The aim is to find which of 11 single layers has an electron affinity of 3.46 eV within 0.10 eV. Calculations with optB88-vdW in SIESTA treat the candidates one after the other. A preceding relaxation with rev-vdW-DF2 provides the crystal structures used here. We list the band gap of all candidates, taken from earlier calculations, in the table below.

<table>
<tr><th>candidate</th><th>band gap (eV)</th></tr>
<tr><td>Pb3SO6</td><td>2.7</td></tr>
<tr><td>BN</td><td>4.7</td></tr>
<tr><td>Ge2SeS</td><td>1.4</td></tr>
<tr><td>Sc2Ge2S5</td><td>1.1</td></tr>
<tr><td>BAs</td><td>0.9</td></tr>
<tr><td>LiAgReI6</td><td>0.4</td></tr>
<tr><td>CrCl3</td><td>1.8</td></tr>
<tr><td>SnPbCl2O2</td><td>2.1</td></tr>
<tr><td>Ge4Se3S</td><td>1.3</td></tr>
<tr><td>ScHO2</td><td>4.5</td></tr>
<tr><td>Sb2Se3</td><td>0.9</td></tr>
</table>

The choice of candidates follows a trend seen in earlier results for single layers. In these, a larger band gap usually comes with a smaller electron affinity.

BAs comes first, with a calculated electron affinity of 4.14 eV. To bring the value down, we move to Ge2SeS, which has a larger band gap (1.4 eV). Its result is 3.40 eV. The crystal thus meets the target of 3.46 eV, and no further candidate is needed.